**Crystals that contain scandium: picking one by its minimum direct gap**

We have 12 crystals that contain scandium and want one whose minimum direct gap is 1.42 eV, give or take 0.20 eV. We calculate the minimum direct gap for one candidate after another with PBE in VASP. Earlier calculations tell us the mean nearest-neighbour distance of all the candidates. Let us write them down.

```
candidate                 mean nearest-neighbour distance (Å)
ScAlBi2O6 (Imm2)                                       2.0547
Sc2Ga2SiO8 (C2/m)                                      1.8600
ScGaInN3 (P2_1/m)                                      2.2055
Sc2ZrPbO6 (R32)                                        2.0655
ScF3 (ReO3 type)                                       2.0349
ScInN2 (P4/nmm)                                        2.2520
Sr4ScNbS8 (C2/m)                                       2.6001
LuScO3 (Pnma)                                          2.1225
YScO3 (cubic perovskite)                               2.1754
Sc8AlInN10 (R-3m)                                      2.2398
Sc4CdAs4S (R3m)                                        2.6000
Y2Sc2AlN5 (R3m)                                        2.2822
```

We lean on a trend from earlier results. In crystals that contain scandium, the ones with a larger mean nearest-neighbour distance mostly show a smaller minimum direct gap, and that tells us where to look. First up is Y2Sc2AlN5. It comes out at 1.04 eV. Too low. We move to a smaller mean nearest-neighbour distance and take Sc8AlInN10, whose mean nearest-neighbour distance is 2.2398 Å. It gives 1.17 eV. That is too low, so we pick a crystal with a smaller mean nearest-neighbour distance: ScGaInN3, at 2.2055 Å, which gives 1.49 eV. This crystal meets 1.42 eV, and we need to look no further.